### Target formation energy of Si3Ge4Sn3 (Cm): determination of the share of Si replaced by C

At which share of Si replaced by C does the formation energy of Si3Ge4Sn3 (Cm) reach 0.4547 eV/atom, within 0.0300 eV/atom? Calculations with PBE in GPAW 26.7.0 answer this. Runs can be performed at 0, 33.3, 66.7 and 100 % and at no other setting.

A first run at 33.3 % yields 0.2801 eV/atom. Too low, with no direction known from one run. A second run at 66.7 % gives 0.4618 eV/atom. At 66.7 %, 0.4618 eV/atom meets the target of 0.4547 eV/atom, after two runs. Interpolated between runs, 0.4547 eV/atom corresponds to about 65.4 %.